# Finding the pressure that gives Al2NiRh (P4/mmm) a target lattice parameter c

Using MACE-MPA-0 in MACE, the pressure was adjusted from run to run to bring the lattice parameter c of Al2NiRh (P4/mmm) to 5.804 Å, within 0.003 Å. The available settings are limited to 0, 1.5, 3, 4.5 and 6 GPa.

Starting at 0 GPa, the value obtained is 5.837 Å. The current value is too high, and pressure usually shortens the lattice parameters. The search therefore continued with 3 GPa, which produced 5.806 Å. This meets the target within the tolerance, and the search finished after two runs.